Calculations with the unnamed plane-wave code at the PBEsol level were carried out candidate by candidate to find which of 10 crystals of space group C2/m has a Debye temperature of 321 K within 10 K. The mean atomic mass of each candidate, which was already known, is listed in the following table.

```
candidate   mean atomic mass (u)
Al2Ga2SnO8                    34
Li3In2CoO6                    34
Sc6As2S                       50
SiSn                          73
Ba6NO3F2                      77
Al2CuRh                       55
Ga2HgSe2                     100
Sc5AlN6                       28
Ta2Br                        147
Mo6C5                         58
```

In earlier results for crystals of space group C2/m, crystals with a higher mean atomic mass mostly had a lower Debye temperature, which guides the selection here.

1. The search starts with Al2CuRh, which yields a Debye temperature of 415 K.
2. As the result is too high, SiSn was taken next because of its higher mean atomic mass, 73 u, and it gives 319 K.

The search therefore ends with this crystal, which is the one that was sought.